The question is this. At which strain along [0001] under uniaxial stress does the density of TiMoC2 (R-3m) reach 6.869 g/cm³, within 0.005 g/cm³? We answer it with calculations using PET-MAD-S 1.6 in UPET. Not every setting can be computed. The runs are limited to -1.2, 0, +1.2 and +2.4 %.

The search begins at 0 %, and this run gives 6.834 g/cm³. Here the result is too low. Since stretching a crystal usually lowers its density, we can tell where to look rather than guess. The next run uses -1.2 %, and it yields 6.870 g/cm³.

This meets the target of 6.869 g/cm³ within the tolerance. The search took two runs. An interpolation between the runs puts the exact value of 6.869 g/cm³ at about -1.17 %.